The maximum atomic spin moment of films that contain nickel and the selection of a candidate

Which of 9 films that contain nickel has a maximum atomic spin moment of 3.0 μB, within 0.1 μB, is settled here by calculating the candidates one after another with PBEsol in GPAW 26.7.0. Before these calculations, all structures were relaxed with PBE.

The table below lists the density of states near the Fermi level of each candidate, taken from earlier calculations.

```
candidate      crystal structure                     film  DOS within 0.2 eV of the Fermi level (states/eV per atom)
Ni3CuPt2(110)                  –  12 Å, Cu at the surface                                                      1.517
Ni3Pt(111)                     –   8 Å, Pt at the surface                                                      1.716
Ni2WMo(001)                    –   11 Å, W at the surface                                                      1.546
Al2CoNi(110)              P4/mmm                    8.2 Å                                                      0.566
Mn2NiAu(110)              P4/mmm                    8.3 Å                                                      0.532
Fe2NiO3(001)                   –  13 Å, Fe at the surface                                                      0.729
Ni2Au3(111)                    –  12 Å, Ni at the surface                                                      1.550
NiPt(110)                      –  12 Å, Pt at the surface                                                      1.564
FeNiCuO3(001)                  –  13 Å, Cu at the surface                                                      0.538
```

As earlier results for films that contain nickel show, those with a higher density of states near the Fermi level tend to have a smaller maximum atomic spin moment, which serves as a guide in choosing candidates.

A first calculation for Mn2NiAu(110) yields 3.8 μB. Next comes Fe2NiO3(001), chosen for its higher density of states near the Fermi level of 0.729 states/eV per atom because the last result was too high, and it yields 3.6 μB. Too high a result points to a higher density of states near the Fermi level, and Ni3CuPt2(110), at 1.517 states/eV per atom, is calculated next, yielding 0.8 μB. Taken together, the three runs narrow the expected density of states near the Fermi level of the wanted crystal to the range between 0.729 states/eV per atom and 1.517 states/eV per atom, with 3.0 μB as the aim. None of the candidates not yet tried lies in that range, so the search stops here. The closest value obtained was 3.6 μB, for Fe2NiO3(001).